Si5Ge (Pmma): minimum direct gap as controlled by strain along [010] under uniaxial stress

Target: a minimum direct gap of 1.21 eV ± 0.01 eV for Si5Ge (Pmma). The setting varied is strain along [010] under uniaxial stress, and each run is an HSE06@PBE calculation in GPAW. The calculations use structures previously relaxed with a different method, r2SCAN. The available settings are limited to -2.4, -1.6, -0.8 and 0 %.

The search begins at 0 %, which yields 1.27 eV. The first run used a setting at one end of the available range, and its value was too high. Only settings on one side therefore remain, and the next is −1.6 %, which gives 1.10 eV. The last two runs, joined by a straight line, point to about −0.56 %. Taking the nearest available setting, −0.8 %, gives 1.20 eV. The result at −0.8 %, 1.20 eV, is within tolerance. In total, three runs were needed.